Runs with PBEsol in GPAW 26.7.0 determine at which biaxial strain in the (001) plane the mean nearest-neighbour distance of OsSbSe (P2_1/c) comes to 2.5229 Å, within 0.0010 Å. Runs can be made at 0, +0.8, +1.6 and +2.4 % and at no other settings.

The run at 0 % comes first and gives 2.5005 Å. The current value is too low, and stretching a crystal usually moves its atoms apart. The search therefore moves to +1.6 %, which yields 2.5228 Å. The result meets the target of 2.5229 Å within tolerance, so the search stops here, after two runs.